**The formation energy of crystals of space group P-62m that contain boron: locating a target value**

Which of the 9 crystals of space group P-62m that contain boron has a formation energy of -0.7542 eV/atom? A result within 0.0200 eV/atom is accepted, and the formation energy is obtained for each candidate separately from MACE-MPA-0 calculations in MACE 0.3.16.

Earlier calculations provide the volume per atom for every candidate, as given in the following table.

| candidate | volume per atom (Å³) |
|---|---|
| Ni6Si2B | 10.28 |
| K3Ta3B2O12 | 13.50 |
| Ni6BC2 | 8.56 |
| VFeB | 9.23 |
| HfFeB | 11.76 |
| HfRuB | 13.21 |
| Fe6Ge2B | 11.20 |
| FeMoB | 10.25 |
| Ni6Sn2B | 12.58 |

Earlier results for crystals of space group P-62m that contain boron show that those with a larger volume per atom mostly have a lower formation energy. This is used to guide the choice of the next candidate.

For Ni6Sn2B, taken first, the formation energy comes out as -0.1723 eV/atom. This is too high, so a crystal with a larger volume per atom is taken next: K3Ta3B2O12, whose volume per atom is 13.50 Å³. It gives -2.8054 eV/atom. The linear estimate from the last two results is a volume per atom of about 12.78 Å³. Since HfRuB, at 13.21 Å³, is the closest candidate remaining, it is calculated next, giving -0.7433 eV/atom. Since the target of -0.7542 eV/atom is met within the tolerance, this crystal is taken as the answer.